The question here is at which biaxial strain in its plane the ionisation energy of Hf3Se2S4 (single layer) reaches 6.52 eV, within 0.01 eV. I answered it with HSE06@PBE calculations in GPAW 26.7.0. Before these calculations, all structures were relaxed with r2SCAN. The calculations can only be done at -1.5, -0.75, 0, +0.75 and +1.5 %.

The first calculation is at 0 %. The result is 6.46 eV. So far the value is too low. A single run cannot show the direction. The next run is at +1.5 %. It gives 6.58 eV. A straight line through the last two runs reaches the target at about +0.75 %. The nearest available setting is +0.75 %. It gives 6.52 eV. This value is close enough to 6.52 eV. No further runs are needed.